For AlGaIn2N4 (Cm), the biaxial strain in the (001) plane is sought that brings the volume per atom to 13.31 Å³, within 0.02 Å³, using PBE calculations in VASP. Calculations are available only at -1, 0, +1 and +2 %.

Starting at 0 %, the value is 13.49 Å³. The current value is too high, and stretching a crystal usually gives it more volume. This points to -1 % as the next setting. It gives 13.32 Å³. That result meets the target of 13.31 Å³ within the tolerance. The search stops after two runs.